I search for the biaxial strain in the (100) plane at which the strain normal to the plane of Al4Ga3As6P (Cm) comes to 1.07 %, accepting a deviation of 0.10 %. Each run is a PBE calculation in VASP 6.6.1. For the calculations, I am limited to -2, -1, +1 and +2 %.

Starting at +2 %, I get -0.94 %. With the value too low, I use the fact that a crystal that is stretched in a plane usually gets thinner across it and pick +1 % next. This gives -0.49 %. I draw a straight line through the last two results. It meets the target near -2.5 %, so I run at -2 %, the closest setting, and get 1.09 %. This is within the tolerance, so the search ends here after three runs.

All runs from the steps above are listed below in the order I made them.

| strain (%) | normal strain (%) |
|---|---|
| 2 | -0.94 |
| 1 | -0.49 |
| -2 | 1.09 |